To find the pressure that gives Ge2As2Te5 (P-3m1) a band gap of 0.231 eV (within 0.007 eV), I ran GPAW 26.7.0 with PBE at several settings. The structures were relaxed with rev-vdW-DF2 before these calculations. Keep in mind that the settings are limited to 0, 0.5, 1 and 2 GPa.

I started at 0 GPa. That gave 0.308 eV. The value from the first run was too high, and that run already used an extreme setting. So the search can only go one way. 0.5 GPa comes next and gives 0.263 eV. A linear estimate from the last two runs puts the target near 0.86 GPa. I used 1 GPa, the closest setting available. The result was 0.228 eV. This lies within the tolerance of the target. The search took three runs.